Adjusting share of S replaced by As to reach a set lattice parameter b for ReMo3S8 (Pmm2)

Objective: a lattice parameter b of 12.300 Å ± 0.008 Å for ReMo3S8 (Pmm2), reached by adjusting the share of S replaced by As. Method: rev-vdW-DF2, run in VASP 6.6.1. No settings other than 0, 3.12, 6.25 and 12.5 % can be run.

At 12.5 %, the first calculation yields 12.468 Å. With 3.12 %, the next run gives 12.336 Å. This follows from the first run, which used the outermost setting and returned a value that was too high, so only one side of the range was left to search.

The last two runs, joined by a straight line, point to roughly 0.6 %. Run at 0 %: 12.304 Å. That meets the target of 12.300 Å within the set tolerance, so no further runs are needed.